**Crystals of space group Cm: a search by shear modulus**

Which of 11 crystals of space group Cm has a shear modulus of 66.59 GPa, within 2.00 GPa? I calculate the shear modulus with MACE-MPA-0 in MACE 0.3.16, one candidate at a time.

Earlier calculations give the volume per atom for each candidate, as listed here.

```
candidate      volume per atom (Å³)
GeSn2Pb3                       36.7
NbGa2SbO8                      12.9
In2SiGeO7                      12.9
ScAlGa6In4N12                  13.2
Bi2Sb2Te4SeS                   33.5
Li2GeSe3                       24.7
VFe5Ge2Sn2                     15.0
Ni3Pd2Ir3Si8                   13.7
Ta2RuCN2                       11.4
Si5Ge3C2                       16.2
MgCo5O6                        12.4
```

In earlier results for crystals of space group Cm, the volume per atom and the shear modulus mostly move in opposite directions: a larger volume per atom usually means a lower shear modulus. I let this guide the search.

I begin the search with MgCo5O6 and obtain 52.55 GPa. This is too low, so I take a crystal with a smaller volume per atom next: Ta2RuCN2, whose volume per atom is 11.4 Å³. It gives 66.86 GPa. That fits 66.59 GPa within the tolerance, and the search ends after two runs.